The aim is to find the pressure at which La2YTaO7 (Cmmm) attains a density of 7.251 g/cm³, to within 0.020 g/cm³. Calculations with SCAN in VASP provide the answer. Runs are available at 0, 2.5, 5, 7.5 and 10 GPa and at no other settings.

At 2.5 GPa, the first calculation yields 6.942 g/cm³. The current result is too low, and pressure raises the density. The next run therefore uses 7.5 GPa and yields 7.158 g/cm³. From the last two runs, a linear estimate gives about 9.7 GPa. The nearest setting we can use is 10 GPa, which yields 7.261 g/cm³. The value now falls within the tolerance, which ends the search after three runs.